The question here was which of the 16 crystals that contain tin reaches a volume per atom of 27.5 Å³ to within 0.7 Å³. I used r2SCAN+rVV10 in VASP 6.6.1 and calculated the candidates one after the other.

The table below lists the mean atomic mass of each candidate, which was already known.

| candidate | mean atomic mass (u) |
|---|---|
| TiSn2Se6 (C2/m) | 84 |
| SnSe (P4/nmm) | 99 |
| WSn3Te7S (Pm) | 122 |
| Si3SnPbC3 (P3m1) | 56 |
| WSnS4 (P2/m) | 72 |
| Ni2CuSn (F-43m) | 75 |
| GeSnTe2 (P4mm) | 112 |
| PtSnS4 (P-3m1) | 74 |
| Sn6Te2Se3S (C2/m) | 103 |
| GeSnTeSe (P-6m2) | 99 |
| ReSnSe4 (P2/m) | 103 |
| TiTaSn2O6 (Pmm2) | 56 |
| LiInSn (half-Heusler) | 80 |
| MoSnSe4 (P2/m) | 88 |
| ReSnTe4 (P3m1) | 136 |
| Sr2GeSnF8 (P4mm) | 43 |

Since earlier results for crystals that contain tin show that a higher mean atomic mass mostly means a larger volume per atom, I used the mean atomic mass to decide where to look next.

1. The search started with MoSnSe4, whose volume per atom turned out to be 23.8 Å³.
2. Because the result was too low, I looked for a higher mean atomic mass and chose Sn6Te2Se3S at 103 u. I got 27.9 Å³.

So this is the crystal I was searching for, and I stopped at this point.